## Selecting from crystals with the rock-salt structure by longitudinal speed of sound

This search covers 11 crystals with the rock-salt structure and targets a longitudinal speed of sound of 7.637 km/s within 0.300 km/s. The longitudinal speed of sound is calculated for each candidate in turn, with r2SCAN+rVV10 in VASP. For all candidates, the mean atomic mass is known in advance:

| candidate | mean atomic mass (u) |
|---|---|
| PbTe | 167.40 |
| SnS | 75.38 |
| CdO | 64.20 |
| YBi | 148.94 |
| NaF | 20.99 |
| HfN | 96.25 |
| TiN | 30.94 |
| CO | 14.00 |
| YSb | 105.33 |
| ZrN | 52.62 |
| ZnO | 40.69 |

In earlier results for crystals with the rock-salt structure, candidates with a higher mean atomic mass were mostly those with a lower longitudinal speed of sound. This informs which one we try next.

1. We start with CdO, which gives 5.292 km/s.
2. Since the value falls short, we try NaF, whose mean atomic mass is lower at 20.99 u. It gives 6.452 km/s.
3. The result is below the target. Next is CO, with a lower mean atomic mass of 14.00 u, giving 10.982 km/s.

We stop the search after three runs. Our results indicate a mean atomic mass in the range from 14.00 u to 20.99 u for the wanted crystal, aiming at 7.637 km/s. None of the candidates not yet tried falls within this window. NaF's result, 6.452 km/s, came closest.